We search 8 crystals of space group P2_13 that contain silicon for a lattice parameter a of 4.3662 Å, within 0.0100 Å, using LDA calculations in GPAW, one candidate after another. Each candidate's mean atomic mass is given below. It does not need to be calculated:

```
candidate  mean atomic mass (u)
FeSi                         42
NiSi                         43
OsSi                        109
CoSi                         44
MnSi                         42
PdSi                         67
ReSi                        107
RuSi                         65
```

In earlier results for crystals of space group P2_13 that contain silicon, crystals with a higher mean atomic mass mostly show a larger lattice parameter a. That is the rule used here to select candidates.

The first candidate is OsSi, with a lattice parameter a of 4.7173 Å.

That is too high, so the next candidate should have a lower mean atomic mass: CoSi, with 44 u. It gives 4.3618 Å.

Since the result lies within the tolerance, the search is over and this crystal is the one sought.